The aim is to determine the share of Ag replaced by Pt for which Ag (P6_3/mmc) attains a distance to the site's neighbours of 2.897 Å, within a tolerance of 0.008 Å. The calculations are carried out in UPET with PET-OMat-S. Calculations are available only at the following settings: 0, 2.78, 6.25 and 25 %.

Starting at 6.25 %, the value obtained is 2.911 Å. This is above the target. Since a single run does not show which direction to take, a second run is made at 25 %. It gives 2.873 Å. Between the neighbouring settings 6.25 % and 25 % the result passes the target of 2.897 Å, but neither setting comes within the tolerance. The setting 6.25 % gives the closest value, 2.911 Å. Interpolating linearly, the target would be reached at roughly 13.2 %.